# Search for a target minimum direct gap among crystals that contain nitrogen

Which of 14 crystals that contain nitrogen has a minimum direct gap of 0.6 eV, within 0.1 eV? To answer this, the minimum direct gap is computed for each candidate in turn, with PBEsol in SIESTA.

For each candidate, the mean nearest-neighbour distance has been determined in earlier calculations:

| candidate | mean nearest-neighbour distance (Å) |
|---|---|
| MgWN2 (P6_3/mmc) | 2.1341 |
| GeN2 (Pa-3) | 1.6439 |
| Sc3In2N5 (Immm) | 2.2450 |
| ScN (zinc blende) | 2.1003 |
| GaN (wurtzite) | 1.9538 |
| Al5BN6 (R3) | 1.7644 |
| Al6P5N (C222) | 2.2024 |
| BaSnC2S2N2Cl2 (Pm) | 1.9324 |
| TaNb3N4 (Pmm2) | 2.2098 |
| ScBN2 (P3m1) | 1.6952 |
| YSc6InN8 (C2/m) | 2.2321 |
| Y2AlGa2N5 (R-3m) | 2.2074 |
| GaB2PN2 (P3m1) | 1.6603 |
| ScAl4GaN6 (P3m1) | 1.9198 |

Earlier results for crystals that contain nitrogen show that a larger mean nearest-neighbour distance mostly goes with a smaller minimum direct gap. This tendency guided the choice of candidates. Al6P5N is calculated first and gives 1.1 eV. This result is too high, so a crystal with a larger mean nearest-neighbour distance is taken next: YSc6InN8, with 2.2321 Å. It gives 0.3 eV. Since the result is too low, Y2AlGa2N5 is chosen next for its smaller mean nearest-neighbour distance of 2.2074 Å. Its calculated value is 1.5 eV. The result lies above the target, so TaNb3N4, whose mean nearest-neighbour distance is larger at 2.2098 Å, is calculated next. It yields 0.6 eV. As the result lies within the tolerance, the search ended with this crystal.